Among 9 sheets that contain tin, we look for one whose density of states near the Fermi level comes to 0.23 states/eV per atom within 0.01 states/eV per atom, calculating the density of states near the Fermi level with PBE+D3(BJ) in GPAW for one candidate after another.

Earlier calculations provide the mean nearest-neighbour distance for every candidate, as collected below.

| candidate | form | mean nearest-neighbour distance (Å) |
|---|---|---|
| NbSnSe2S2 | 2 layers | 2.526 |
| TiSnSe3S | 3 layers | 2.543 |
| MoSnSe2S2 | 2 layers | 2.482 |
| Hf3SnSe8 | single layer | 2.686 |
| ZrSnSe2S2 | 3 layers | 2.580 |
| VSn2Se4S2 | single layer | 2.541 |
| CdSnS3 | 2 layers | 2.559 |
| SnTeS | 2 layers | 2.736 |
| CuSnO2 | 2 layers | 2.027 |

Earlier results for sheets that contain tin show that those with a larger mean nearest-neighbour distance mostly have a lower density of states near the Fermi level. This guides the choice among the candidates.

1. A first calculation, for Hf3SnSe8, gives 0.13 states/eV per atom.
2. As the last result is too low, we move to VSn2Se4S2, whose mean nearest-neighbour distance is smaller at 2.541 Å, and obtain 0.51 states/eV per atom.
3. Taking the last two results as lying on a straight line, one expects the target near a mean nearest-neighbour distance of 2.648 Å. We therefore calculate ZrSnSe2S2, whose mean nearest-neighbour distance of 2.580 Å is the closest left, and obtain 0.18 states/eV per atom.
4. To raise the result, a crystal with a smaller mean nearest-neighbour distance is chosen, namely TiSnSe3S at 2.543 Å, and it yields 0.23 states/eV per atom.

This meets the target 0.23 states/eV per atom within the tolerance, and the search among the crystals concludes after four runs.